### The strain normal to the plane of Al5GaP6 (P31m) as a function of biaxial strain in the (0001) plane

The study seeks the biaxial strain in the (0001) plane at which Al5GaP6 (P31m) has a strain normal to the plane of -0.321 %, within 0.070 %. We run r2SCAN+D3(BJ)-ATM in the unnamed plane-wave code to find it. Runs are available at -1.6, -0.8, +0.8 and +1.6 % and at no other setting.

At +1.6 %, the first calculation yields -0.715 %. With the value too low, the study turns to the side that the physics favours, because a crystal that is stretched in a plane usually gets thinner across it. It runs +0.8 % and obtains -0.365 %. That meets the target of -0.321 % within the tolerance, and the search stops after two runs.